## Strain along [100] under uniaxial stress as a handle on the minimum direct gap of GaIn3O6 (Pm)

Using optB88-vdW in SIESTA 5.4.2, we vary the strain along [100] under uniaxial stress for GaIn3O6 (Pm) until its minimum direct gap comes to 1.083 eV, within 0.004 eV. We took the structures as relaxed with PBEsol and did not relax them again. Keep in mind that runs can be done only at 0, +1, +2 and +3 %.

The first run, at +2 %, gives 1.022 eV. The result lies too low. A single run shows no direction, so we add one at +1 %, giving 1.053 eV. A straight line through the two latest results hits the target at about 0.0 %. The closest setting is 0 %, with a result of 1.080 eV. At 0 %, the result of 1.080 eV meets the target of 1.083 eV, after three runs.

The runs described above are listed here in the sequence in which they were done.

| strain (%) | minimum direct gap (eV) |
|---|---|
| 2 | 1.022 |
| 1 | 1.053 |
| 0 | 1.080 |